Using PBE+D3(BJ) in VASP, we calculate the change in volume per atom of 13 point defects in crystals that contain platinum one by one until we find a change in volume per atom of 3.3 % within 0.2 %.

Earlier calculations give the distance to the site's neighbours of each candidate, as listed in the table below.

```
candidate	crystal structure	defect	mean distance to neighbours (Å)
Pt4Te4Se3S	P3m1	25% As	2.5392
Pt3Te2Se3S	P3m1	Bi-doped, cell of 36 atoms	2.7363
Pt2Se3S	Pm	12.5% In	2.6710
ZrPtSe4	P-3m1	Al-doped, cell of 24 atoms	2.5462
Pt4Te3Se5	P3m1	20% Bi	2.7433
PtSnTe4	P2/m	In-doped, cell of 24 atoms	2.9663
TiPtTe3S	Pm	Se-doped, cell of 24 atoms	2.5948
PtSnSe3S	P3m1	Br-doped, cell of 24 atoms	2.8911
PtTe2	CdI2 type	8.33% Sb	2.6968
Pt5Se8S2	P-3m1	12.5% Sb	2.6309
Pt4Te3Se3S2	P3m1	25% Cl	2.6742
Pt2SnSe6	P-3m1	S-doped, cell of 36 atoms	2.6117
PdPtSe4	P2/m	I-doped, cell of 24 atoms	2.6924
```

In earlier work on point defects in crystals that contain platinum, crystals with a larger distance to the site's neighbours mostly had a larger change in volume per atom. We rely on this trend, within point defects in crystals that contain platinum, to pick the next candidate.

The first candidate is Bi-doped Pt3Te2Se3S, and its change in volume per atom comes out as 1.6 %. The result is below target, so Br-doped PtSnSe3S, with a larger distance to the site's neighbours of 2.8911 Å, is next. It gives 4.1 %. That is too high, so the next candidate has a smaller distance to the site's neighbours: Pt4Te3Se5 with 20% Bi, with 2.7433 Å. It gives 3.2 %. So this is the crystal we were looking for.